## The minimum direct gap of crystals of space group R-3m: looking for a match

Among 8 crystals of space group R-3m, we are looking for one whose minimum direct gap is 6.063 eV, to within 0.050 eV. Each candidate is calculated in turn with G0W0@PBEsol in VASP. The atomic positions and cell shapes were relaxed in advance, using PBEsol. The mean atomic mass of the candidates is already available and is listed here.

```
candidate	mean atomic mass (u)
Li2HCl	12.58
GaAgO2	52.40
ScAlN2	24.99
KInS2	54.51
ScInN2	46.95
NaPt2S3	84.89
RbYS2	59.62
ScGaN2	35.67
```

We can use what earlier results tell us about crystals of space group R-3m. In these, the ones with a higher mean atomic mass mostly have a smaller minimum direct gap, and this steers the search.

Our first calculation is for NaPt2S3, with a result of 1.718 eV. That is too low, so next we take a crystal with a lower mean atomic mass: ScAlN2, whose mean atomic mass is 24.99 u. It gives 3.874 eV. The result is below the target. We therefore move to a lower mean atomic mass and try Li2HCl (12.58 u), which gives 6.095 eV. This is the crystal that meets the target, found after three runs.